Screening of tungsten vacancies for a given defect formation energy

Calculations with PBE+D3(BJ) in VASP are made for one candidate at a time to find which of 10 tungsten vacancies has a defect formation energy of 5.5 eV to within 0.1 eV. For each candidate, the outward shift of the neighbours from earlier calculations is as follows.

```
candidate  crystal structure                                                                 defect  mean outward shift of neighbours (Å)
NbWTeS3                 P3m1                                            W vacancy, cell of 23 atoms                                 0.023
TiWSeS3                 P3m1                                            W vacancy, cell of 23 atoms                                 0.015
W4Se5S3                 P3m1                              W vacancy (site 2 of 4), cell of 35 atoms                                -0.011
VWS4                   P-6m2                                            W vacancy, cell of 23 atoms                                 0.002
TaWS4                  P-6m2                                            W vacancy, cell of 23 atoms                                 0.037
W2TeSe3                 P3m1                             W vacancy (next to 6 Se), cell of 23 atoms                                -0.024
WMoTeSe3                Imm2                    W vacancy (next to 2 Se and 4 Te), cell of 23 atoms                                -0.105
WSeS                      Pm                              W vacancy (site 2 of 4), cell of 23 atoms                                -0.010
NbWS4                   Pmmn                                            W vacancy, cell of 23 atoms                                 0.068
WS2                 P6_3/mmc  W vacancy, +2.4% biaxial strain in the (0001) plane, cell of 23 atoms                                 0.030
```

Guiding rule, from earlier results for tungsten vacancies: the outward shift of the neighbours and the defect formation energy mostly rise together, so a larger outward shift of the neighbours points to a higher defect formation energy.

Starting with the W vacancy in NbWTeS3, the calculated defect formation energy is 6.0 eV. Too high. Moving to a smaller outward shift of the neighbours, the W vacancy in VWS4 (0.002 Å) is calculated and yields 6.4 eV. The W vacancy in VWS4 deviates from the expected trend: its value moved away from the target. Outward shift of the neighbours alone does not determine the outcome. Continuing. Since the result is above target, the W vacancy in W2TeSe3 is chosen for its smaller outward shift of the neighbours of -0.024 Å. It gives 4.8 eV. A straight line through the last two results puts the target at an outward shift of the neighbours of about -0.013 Å. Of the remaining candidates, the W vacancy in W4Se5S3 (-0.011 Å) is nearest. It gives 5.3 eV. A straight line through the two latest points meets the target near an outward shift of the neighbours of -0.006 Å, so the W vacancy in WSeS (-0.010 Å) is chosen. Result: 5.4 eV. The search ends here with this crystal. Total: five runs.